# Finding the pressure that gives NbWMo (P3m1) a target Fermi velocity

This page tracks a search for the pressure that brings the Fermi velocity of NbWMo (P3m1) to 7.97 ×10⁵ m/s within 0.01 ×10⁵ m/s, with each run done in VASP at the PBEsol level. The calculations can only be carried out at 0, 2, 4 and 6 GPa, so the answer has to come from among these settings.

A first run at 2 GPa comes out at 8.04 ×10⁵ m/s.
This is too high, and a single run does not tell us which way to go, so a second run is made at 4 GPa. It gives 8.11 ×10⁵ m/s.
A linear estimate based on the last two runs suggests about 0.0 GPa, so the next run is at 0 GPa, which comes out at 7.97 ×10⁵ m/s.
This is within the tolerance, so 0 GPa is the answer, with a value of 7.97 ×10⁵ m/s.